**Locating a crystal of specified electron affinity among films with (11-20) faces**

Among 10 films with (11-20) faces, one is sought whose electron affinity lies within 0.05 eV of 3.97 eV. The electron affinity is obtained candidate by candidate from PBEsol calculations in VASP 6.6.1. The following table gives, for each candidate, the band gap as found in earlier calculations.

```
candidate	crystal structure	film	band gap (eV)
Zn2Cd2TeS3(11-20)	P3m1	4.0 Å	2.64
GaAs(11-20)	wurtzite	10.0 Å	1.17
CaZn2SbAs(11-20)	P3m1	8.5 Å	0.74
Mg3Hg2SeS4(11-20)	R3m	6.2 Å	1.72
GaIn2AsN2(11-20)	P3m1	5.4 Å	0.17
GeSnTe2(11-20)	R3m	8.6 Å	0.44
TaAgO3(11-20)	R-3c	5.5 Å	2.19
AlIn2Sb2N(11-20)	P3m1	8.3 Å	0.24
Li2In2S3O(11-20)	–	8 Å, O at the surface	2.41
Al2GaAs2P(11-20)	P3m1	7.9 Å	1.05
```

Among films with (11-20) faces, a larger band gap has mostly gone with a smaller electron affinity in earlier results, and the choice is guided by this. AlIn2Sb2N(11-20) is taken first. Its electron affinity is 4.53 eV. The value lies above the target, so GaAs(11-20), whose band gap of 1.17 eV is larger, is calculated next, giving 3.94 eV. With the target of 3.97 eV met within the tolerance, the search ends here, after two runs, with this crystal.